### Screening crystals of three elements for a given minimum direct gap

Among 15 crystals of three elements, one with a minimum direct gap of 2.91 eV, within 0.20 eV, is sought. Calculations use G0W0@PBE in VASP, for one candidate at a time. A separate relaxation with PBEsol gave the crystal structures used here. The mean atomic mass of each candidate is already known. The table lists it.

| candidate | structure | mean atomic mass (u) |
|---|---|---|
| Li2GeN2 | I4/mmm | 22.90 |
| Ga4AsP3 | Amm2 | 55.84 |
| MgCdS2 | P-4m2 | 50.21 |
| CsAu3Se2 | P-3m1 | 146.96 |
| ZrCoBi | half-Heusler | 119.71 |
| KNO2 | Imm2 | 21.28 |
| Tl3AsS3 | R3m | 112.03 |
| ScAlO3 | R-3 | 23.99 |
| BaLiP | P-62m | 58.41 |
| GaInN2 | P6_3mc | 53.14 |
| GaAlP2 | Pmn2_1 | 39.66 |
| Al6As5P | P3m1 | 47.29 |
| ZrHfO4 | P-4m2 | 55.62 |
| HfNiPb | half-Heusler | 148.13 |
| NaBiS2 | R-3m | 74.02 |

In earlier results for crystals of three elements, the mean atomic mass and the minimum direct gap mostly move in opposite directions. A higher mean atomic mass thus points to a smaller minimum direct gap. This guides the choice.

1. The first candidate is Ga4AsP3. Its minimum direct gap comes out at 2.07 eV.
2. Too low. The next candidate should have a lower mean atomic mass. Al6As5P, at 47.29 u, gives 2.85 eV.

This meets the target of 2.91 eV, so the search ends here.